Which of 12 single layers that contain sulfur has an electron affinity of 5.449 eV, within 0.070 eV? We calculate the electron affinity for one candidate at a time, using r2SCAN+rVV10 in VASP. The structures used here come from an earlier relaxation with PBE. The table below lists the band gap of each candidate. These values come from earlier calculations.

```
candidate  band gap (eV)
ZrSn3S8             1.06
ZrPb3S8             0.22
TaRhS4              0.68
MoS2                1.76
Hf2Se3S             1.00
WMoS4               1.83
Bi2S3               1.37
In2S3               1.43
MoS3                1.34
Sb2S3               0.89
Mo3Se4S2            1.61
Mo3Se2S4            1.69
```

The choice was guided by earlier results for single layers that contain sulfur. In that group, those with a larger band gap mostly have a smaller electron affinity.

1. For WMoS4, the first candidate, we get 4.221 eV.
2. That value is too low. We move to a smaller band gap and take Hf2Se3S, whose band gap is 1.00 eV. The result is 5.047 eV.
3. We draw a straight line through the last two results. It meets the target at a band gap of about 0.60 eV. The nearest remaining crystal is TaRhS4 (0.68 eV). Its result is 5.505 eV.

It meets the target within the tolerance. The search needed three runs to find this crystal.